We look for the biaxial strain in the (100) plane that gives Bi4Te3S3 (Cm) a band gap of 0.397 eV, to within 0.006 eV, using PBE+D3(BJ) in VASP. The only settings we can calculate are 0, +0.8, +1.6 and +2.4 %.

Starting point +2.4 %. Result: 0.360 eV. The first run uses a setting at the edge of the range and falls short. With settings left on one side only, the search moves to +0.8 %, which yields 0.435 eV.

The linear estimate from the last two runs points to +1.61 %. We run at +1.6 %, the closest setting we have, and get 0.398 eV. The result falls within the tolerance, and the search ends.